# Finding a crystal with a set electron affinity among sheets that contain tellurium

This search runs through 13 sheets that contain tellurium one by one. It stops at an electron affinity of 4.31 eV, within 0.04 eV. All calculations use PBEsol+D3(BJ) in GPAW 26.7.0. These calculations start from structures relaxed with PBE+D3(BJ).

Known values of the band gap, from earlier calculations, are as follows:

```
candidate             form  band gap (eV)
Sb2Te2O           2 layers           0.41
Bi2Sb4Te6Se3  single layer           0.79
BiSb3Te5Se        2 layers           0.38
Bi4Sb2Te9         2 layers           0.50
GaTe          single layer           1.51
Bi2Sb2Te3S3       2 layers           0.46
InCuTe2       single layer           0.87
Sb2Te2Se          3 layers           0.22
TeO2              2 layers           2.20
Sb2Te3            2 layers           0.41
Bi2Te3            2 layers           0.58
Bi2TeSe2          2 layers           0.69
InTe          single layer           1.56
```

Earlier results cover sheets that contain tellurium. In these, the electron affinity is mostly smaller where the band gap is larger. The search uses this as a guide. The search starts with TeO2. The result is 3.31 eV. The value lies below the target. A candidate with a smaller band gap is needed. Bi2Sb4Te6Se3, at 0.79 eV, gives 4.19 eV. A straight line through the last two results puts the target at a band gap of about 0.60 eV. Of the remaining candidates, Bi2Te3 comes nearest, at 0.58 eV. It gives 4.29 eV. This is the crystal sought. The search ends after three runs.